Finding the pressure that gives ZrTiW3C5 (R3m) a chosen lattice parameter c

Calculations with PBEsol in Quantum ESPRESSO are used to find the pressure at which ZrTiW3C5 (R3m) has a lattice parameter c of 37.800 Å. A deviation of up to 0.020 Å is accepted. The search is limited to the settings 0, 3, 6 and 12 GPa, since runs are possible there and nowhere else.

At 6 GPa, the first value is 37.756 Å. So far the result is too low. It is known that pressure usually shortens the lattice parameters. This points to 0 GPa as the next setting, which gives 37.965 Å. The results at 0 GPa and 6 GPa bracket the target. The next run is at 3 GPa, in between, and gives 37.859 Å. The search ends without a match. Between 3 GPa and 6 GPa, two adjacent settings, the result passes 37.800 Å, yet neither lands within the tolerance. 6 GPa comes closest, giving 37.756 Å. Interpolating linearly between them gives a setting of about 4.7 GPa.